The question here is at which biaxial strain in the (0001) plane the density of BaSrTi2O6 (R3m) reaches 5.78 g/cm³, within 0.02 g/cm³. We answer it with PBEsol calculations in VASP 6.6.1. Only a fixed set of settings is available for runs, namely -2, -1, 0, +1 and +2 %.

Our first run is at +2 %, with a result of 5.43 g/cm³.

The value so far is too low. Since stretching a crystal usually lowers its density, the next setting to try is +1 %, and it gives 5.52 g/cm³.

From a straight line through the last two points, the target should be at roughly -1.9 %. At -2 %, the nearest setting, we get 5.78 g/cm³.

This is close enough to 5.78 g/cm³: -2 % gives 5.78 g/cm³. That makes three runs altogether.